Which of the crystals that contain molybdenum has the wanted density

Aim: among 9 crystals that contain molybdenum, find one with a density of 6.179 g/cm³, within 0.100 g/cm³. Candidates are calculated one by one with SevenNet-l3i5+D3(BJ) in SevenNet 0.13.0. Each candidate's mean atomic mass is known beforehand. The values are as follows.

```
candidate	structure	mean atomic mass (u)
Mo4Se3S5	Pm	65.1
HfMoO5	Pmn2_1	50.6
WMoSe4	Cc	99.3
WMo3Te2Se6	Pm	100.1
WMoTeSe3	C2/m	107.4
WMo2Se2S4	Cm	73.5
MoSeS	P-3m1	69.0
W3MoTe2Se6	Pm	114.7
Mo4TeSeS6	Pm	65.2
```

For crystals that contain molybdenum, earlier results link a higher mean atomic mass with a higher density in most cases. That trend steers the choice of candidate.

1. WMo3Te2Se6 is calculated first and gives 7.868 g/cm³.
2. Too high. The next candidate should have a lower mean atomic mass, so MoSeS (69.0 u) is tried. It gives 6.219 g/cm³.

The crystal matches the target of 6.179 g/cm³, so no further crystals need checking.